Sought: the biaxial strain in the (010) plane that gives SnO (Pmn2_1) a density of 6.080 g/cm³, within 0.007 g/cm³. All runs were made with PBE+D3(BJ) in VASP 6.6.1. No settings other than -0.5, 0, +0.5 and +1 % were considered in the calculations.

A first run is made at +1 %. It gives 5.940 g/cm³.

The next run used 0 %, which gave 6.034 g/cm³. This setting was chosen on the side indicated by physics, since stretching a crystal usually lowers its density and the preceding value was too low.

A straight line through the last two runs reaches the target at about −0.49 %. The nearest available setting is −0.5 %, which gives 6.081 g/cm³.

The target 6.080 g/cm³ is thereby reached within the tolerance, and no further runs were made.